Crystals that contain hafnium: screening for a target band gap

Of 12 crystals that contain hafnium, the one whose band gap equals 4.2 eV to within 0.2 eV is to be identified. Calculations are done singly, with r2SCAN using VASP. The crystal structures were relaxed beforehand with PBE.

For all candidates, the mean atomic mass is available in advance. The values are as follows.

```
candidate	mean atomic mass (u)
HfNiSi (half-Heusler)	88.4
HfTaNb2Si4 (Pmmm)	82.2
HfO2 (P6_422)	70.2
Hf4Ni4SiGe3 (P-43m)	99.6
HfSn3O8 (R-3)	55.2
HfTiPb2O6 (R3m)	73.7
Zr2HfTiO8 (P1)	44.7
HfTi2O6 (C2)	41.1
ZrHfGeO6 (P3m1)	48.7
Hf4Ni7Ge6 (Im-3m)	91.8
ZrHfSi2O8 (C222)	37.8
Sr2HfRuO6 (C2/m)	55.1
```

Among crystals that contain hafnium, a higher mean atomic mass has in earlier results mostly gone with a smaller band gap, and the selection is made accordingly. The first calculation, for HfTiPb2O6, yielded 3.0 eV. Too low. Following the rule of thumb, HfSn3O8 was chosen next for its lower mean atomic mass of 55.2 u, and it gave 2.4 eV. Against expectation, HfSn3O8 gave a result further from the target. The mean atomic mass does not account for everything, and the search goes on. As the value is too low, the search moved to a lower mean atomic mass, choosing ZrHfSi2O8 (37.8 u). The calculation gave 4.1 eV. This identifies the crystal in question, and no further candidates were examined.